Target: a band gap of 2.46 eV, within 0.10 eV. Candidates: 13 crystals of three elements. Each is calculated in turn with PBE0, using PySCF 2.15.1. All calculations use structures relaxed earlier with PBEsol. For all candidates, the mean atomic mass is already available:

```
candidate                  mean atomic mass (u)
AlAgS2 (I-42d)                               50
HfSnO4 (Cmmm)                                60
Pb2SeS (R-3m)                               131
K2AgCl3 (P-3m1)                              49
Cd4SeS3 (Pm)                                 78
HfNiSn (half-Heusler)                       119
AlCuSe2 (I-42d)                              62
SnSiO4 (Cmmm)                                35
CsSnI3 (cubic perovskite)                   126
LiZnP (half-Heusler)                         34
ZnCdSe2 (P3m1)                               84
GeSnTe2 (Cm)                                112
ZnCdTe2 (P-4m2)                             108
```

The choice uses a trend from earlier results for crystals of three elements: where the mean atomic mass is higher, the band gap is mostly smaller. The first candidate is AlAgS2. Its band gap comes out as 3.54 eV. Since the value is too high, the next candidate has a higher mean atomic mass: Cd4SeS3, with 78 u. Result: 2.47 eV. The search is over: this is the crystal sought. Total: two runs.